How the pressure is chosen to give Ag2Se (Pn-3m) a wanted band gap

The task is to find the pressure at which Ag2Se (Pn-3m) has a band gap of 1.48 eV, within 0.01 eV. For this, calculations are made with LDA in ABINIT 10.8.3. It should be kept in mind that runs are possible at 0, 0.5, 1 and 1.5 GPa and at no other settings.

At 0 GPa, the first run gives 1.46 eV. The first run was made at an end of the range, and the value obtained was too low. Only the settings on one side therefore remain, so 0.5 GPa is tried next. It gives 1.48 eV. The required accuracy has been reached, and the search is finished with two runs.